To find the pressure giving TaMoC2 (R-3m) a mean nearest-neighbour distance of 2.190 Å (tolerance 0.001 Å), a series of PBE calculations was carried out in Quantum ESPRESSO. Calculations are available only at 0, 3, 6 and 9 GPa.

The initial calculation, at 0 GPa, returns 2.210 Å. At this stage the result is too high. It is known that pressure usually brings the atoms closer together, so the search moved to 3 GPa, which gave 2.203 Å. The last two runs, joined by a straight line, reach the target at approximately 8.6 GPa. The next run is therefore at 9 GPa, which gives 2.190 Å. That is close enough to the target of 2.190 Å, and the search stops after three runs.